The question here is what biaxial strain in the (001) plane brings the strain normal to the plane of In6SbAs4P (Pm) to 0.61 %, within 0.10 %. Runs with PBE in VASP are used to find it. The settings covered by the runs are -2, -1, +1 and +2 %. No other settings can be checked with this data.

A first run is made at +1 %. It gives -0.56 %. So far the value is too low. It is known that a crystal that is stretched in a plane usually gets thinner across it. This points to -2 % as the next setting, and the run there gives 1.16 %.

From a straight line through the last two points, the target lies at about -1.0 %. The run at -1 %, which is closest to that, gives 0.57 %. Since this falls within the tolerance, the search is complete.